## Selection of a crystal by Young's modulus from crystals of space group Fm-3m that contain fluorine

Target: a Young's modulus of 19 GPa, within 3 GPa. Candidates: 12 crystals of space group Fm-3m that contain fluorine. Method: PET-MAD-S 1.6 in UPET 0.3.1, one candidate per run.

Earlier calculations give the formation energy of each candidate:

```
candidate  formation energy (eV/atom)
CsKMg2F6                        -3.52
Cs2CdHgF6                       -2.49
Mg2CuAuF6                       -2.47
Cs2SnF6                         -3.01
Cs2SeBrF6                       -2.07
K2CaMgF6                        -3.66
Cs2SrPbF6                       -3.21
Cs2SBrF6                        -2.01
LuYF6                           -4.38
YScF6                           -4.35
Cs2MgZnF6                       -3.12
In2SnF6                         -2.32
```

For crystals of space group Fm-3m that contain fluorine, earlier results link a higher formation energy to a lower Young's modulus in most cases. Candidates are chosen with this in mind. The search starts with CsKMg2F6, which gives 115 GPa. Too high. A crystal with a higher formation energy is chosen, Cs2SBrF6 (-2.01 eV/atom), and gives 20 GPa. The search ends with this crystal.